The question addressed here is which pressure gives CaMg2As2 (P-3m1) a density of 3.76 g/cm³, with a tolerance of 0.01 g/cm³. The answer is obtained from LDA calculations in CP2K. The set of admissible settings is restricted to 0, 1, 2, 3 and 4 GPa.

A first calculation is carried out at 0 GPa. It gives 3.53 g/cm³.

The present value is too low. As pressure raises the density, the appropriate next setting is 1 GPa. The calculation at this setting gives 3.59 g/cm³.

On a linear estimate from the last two runs, the target lies near 3.8 GPa. The closest setting available is 4 GPa, and the result there is 3.76 g/cm³.

As this lies within the tolerance, the search terminates here.